The goal was to find, among 16 crystals that contain silver, a crystal with a maximum zone-centre phonon frequency without LO shift of 111.49 cm⁻¹, give or take 20.00 cm⁻¹. Candidates were calculated one by one with MACE-MPA-0 in MACE 0.3.16.

The mean nearest-neighbour distance of the candidates had been calculated before, and the values appear in the table below.

```
candidate,mean nearest-neighbour distance (Å)
InAg7O4 (P2/m),2.1090
CoAgSi2As2 (R3m),2.4558
NbAg2AuO4 (P-6m2),2.1044
InAgSn2 (P-6m2),2.9374
ErNi4Ag (F-43m),2.5918
MnInAgPd (F-43m),2.8240
CoCuAgSn (F-43m),2.7124
MgCd2Ag4Sn (R-3m),2.8863
Al3Ag (P4/mmm),2.8542
LiAgGeO3 (Pmm2),1.8746
InAg6Sn (P4/mmm),2.9982
Al2CoAg (P4mm),2.4960
AgAuPd2Sb2 (P3m1),2.8359
Mg2Ag2CO (R3m),2.2667
AgRu3 (P4/mmm),2.6756
Li3Ga2Ag3 (P-6m2),2.8099
```

This rule held for crystals that contain silver in earlier results: those with a larger mean nearest-neighbour distance mostly had a lower maximum zone-centre phonon frequency without LO shift. It shaped the order of the search.

First came Al2CoAg, and its maximum zone-centre phonon frequency without LO shift turned out to be 293.57 cm⁻¹.

With the result too high, the next pick was Li3Ga2Ag3, whose mean nearest-neighbour distance was larger at 2.8099 Å. It gave 360.91 cm⁻¹.

Contrary to the rule of thumb, Li3Ga2Ag3 took the value further from the target. The mean nearest-neighbour distance alone did not decide the outcome, and the search continued. Since the value was above the target, InAg6Sn was tried next, with a larger mean nearest-neighbour distance of 2.9982 Å. The result was 126.50 cm⁻¹.

With that result, the search had found its crystal after three runs.